The task here is to find the pressure that brings the band gap of ZrPtGe (half-Heusler) to 1.583 eV, with a tolerance of 0.007 eV. The answer comes from calculations with G0W0@PBEsol using VASP 6.6.1. Before these calculations, the structures had been relaxed with another method, PBEsol. Calculations are available only at the following settings: 0, 3, 6 and 12 GPa.

A first run at 0 GPa yields 1.506 eV. Since the first run already sat at one end of the range of settings and its value was too low, the remaining candidates all lie on one side of it. Of these, 3 GPa comes next, and it gives 1.546 eV. If we draw a straight line through the last two results, it meets the target near 5.8 GPa. We run at 6 GPa, the closest setting available, and obtain 1.583 eV. With this, the target of 1.583 eV is met within the tolerance, and the search is complete.